Below, the pressure is varied for MoP (WC type) until its c-axis product of resistivity and mean free path lies within 0.020 ×10⁻¹⁶ Ω m² of 8.878 ×10⁻¹⁶ Ω m². The calculations were done in VASP with PBE. Calculations are available only at the following settings: 0, 4, 8 and 16 GPa.

The first run, at 0 GPa, gives 9.113 ×10⁻¹⁶ Ω m².

The first run was made at an extreme setting, and the result was above the target. Only one side of the range is left to try. With 4 GPa the value is 8.980 ×10⁻¹⁶ Ω m².

A straight line through the two latest points meets the target at roughly 7.1 GPa, so the next run is at the nearest available setting, 8 GPa. It yields 8.884 ×10⁻¹⁶ Ω m².

Since this is within the tolerance, the search is complete.